The aim is to find the biaxial strain in its plane at which the film height of WMoO6 (single layer) reaches 6.626 Å, within 0.020 Å. Calculations with SevenNet-l3i5 in SevenNet 0.13.0 are used. Runs can be made at -3, -1.5, 0, +1.5 and +3 % and at no other settings.

We start at 0 % and obtain 6.416 Å.

This is too low, and one run does not show which way to go. A second run at +3 % gives 6.266 Å.

A straight line through the two latest results meets the target near -4.2 %, so -3 % is run next. It gives 6.613 Å.

The result meets the target of 6.626 Å within tolerance, so the search stops here, after three runs.